### Dependence of the mean nearest-neighbour distance of ZrSi (Cmcm) on biaxial strain in the (010) plane

A target mean nearest-neighbour distance of 2.580 Å, with a tolerance of 0.003 Å, is set for ZrSi (Cmcm). The required biaxial strain in the (010) plane is located by calculations with PBE in Quantum ESPRESSO. No settings other than -2.25, -1.5, -0.75 and 0 % can be used for runs.

The first run, at 0 %, gives 2.599 Å. The value obtained so far is too high. Since stretching a crystal usually moves its atoms apart, −1.5 % was run next, and 2.572 Å was obtained. From a straight line through the two most recent results, the target is expected near −1.06 %. At −0.75 %, the closest available setting, 2.585 Å is obtained. No setting gives a result within the tolerance. The target of 2.580 Å lies between the results for the neighbouring settings −1.5 % and −0.75 %, but neither is close enough. The closest is −0.75 %, with 2.585 Å. A straight line between the two results reaches 2.580 Å at about −1.04 %.